### TaVN2 (Imm2): setting the work function by changing the thickness of a film with (100) faces

The target is a work function of 4.033 eV for TaVN2 (Imm2), with a tolerance of 0.010 eV. The thickness of a film with (100) faces is varied, and each setting is calculated with PBEsol in Quantum ESPRESSO. Only the values 4.3, 5.7, 7.1 and 8.5 Å can be sampled in the calculations.

At 7.1 Å, the first run gives 4.327 eV.

This is too high. One run does not show which way to go, so a second run is made at 4.3 Å. It gives 4.035 eV. This is within the tolerance of the target. The search ends here.